A crystal with a minimum direct gap of 1.66 eV, to within 0.10 eV, is to be found among 9 crystals that contain zinc. Each candidate is calculated in turn with PBEsol+U in Quantum ESPRESSO.

Earlier calculations provide the volume per atom of every candidate. The values are shown below.

| candidate | volume per atom (Å³) |
|---|---|
| Zn2SeS (P-4m2) | 20.82 |
| SrLaNbZnO6 (F-43m) | 12.60 |
| SrLaTaZnO6 (F-43m) | 12.65 |
| ZnHgS2 (P3m1) | 22.30 |
| K2ZnO2 (Immm) | 17.26 |
| TiZnF6 (R-3) | 13.58 |
| MgZn3Se4 (P-4m2) | 23.31 |
| MgZnO2 (Pmm2) | 11.93 |
| Zn2BeSeS2 (P3m1) | 18.67 |

In the earlier results for crystals that contain zinc, the minimum direct gap was mostly smaller for crystals whose volume per atom is larger. This trend guided the order in which candidates were examined. For the first candidate, ZnHgS2, a value of 0.38 eV is found. Since the value is too low, a candidate with a smaller volume per atom is chosen. Zn2BeSeS2 (18.67 Å³) gives 2.02 eV. The straight line through the two latest results indicates a volume per atom of about 19.47 Å³. Among those left, Zn2SeS, at 20.82 Å³, is nearest. It yields 1.64 eV. The target of 1.66 eV is matched within the tolerance by this crystal, and the search was closed after three runs.